Of 17 crystals that contain oxygen, I want the one whose mean nearest-neighbour distance is 1.8254 Å, within 0.0300 Å. Calculations with LDA in GPAW 26.7.0 are done for one candidate at a time.

The candidates and their known mean atomic masses are:

| candidate | structure | mean atomic mass (u) |
|---|---|---|
| HfTiPb2O6 | P4mm | 74 |
| LiNbO3 | cubic perovskite | 30 |
| Ba2TiSnO6 | Amm2 | 54 |
| ZrTiPb2O6 | P4/mmm | 65 |
| Mg2TaAlO6 | P4/mmm | 35 |
| Sc4ZrHfSi2O14 | Cm | 33 |
| Sr2TaGaO6 | I4/m | 52 |
| V2MnInO8 | C2/m | 33 |
| Ge3SnO8 | C2/m | 39 |
| LuBi2IO4 | P4/mmm | 98 |
| AlSiGeO6 | P2 | 25 |
| Sr2ZrPbO6 | P4/mmm | 57 |
| ScAlMgO4 | Imma | 23 |
| GeSnO4 | Cmmm | 43 |
| PbO | rock salt | 112 |
| CuPbO2 | P4/mmm | 76 |
| VCoO4 | Cmmm | 29 |

For crystals that contain oxygen, earlier results suggest that a higher mean atomic mass mostly goes with a larger mean nearest-neighbour distance, and the choice of candidates follows this.

1. The calculation for CuPbO2, the first candidate, gives 2.1030 Å.
2. Too high, so I pick GeSnO4, whose mean atomic mass is lower at 43 u. Its result is 1.9138 Å.
3. A straight line through the last two results puts the target at a mean atomic mass of about 28 u. Of those left, VCoO4 comes nearest (29 u). It gives 1.8439 Å.

So this is the crystal that fits the target of 1.8254 Å. The search ends after three runs.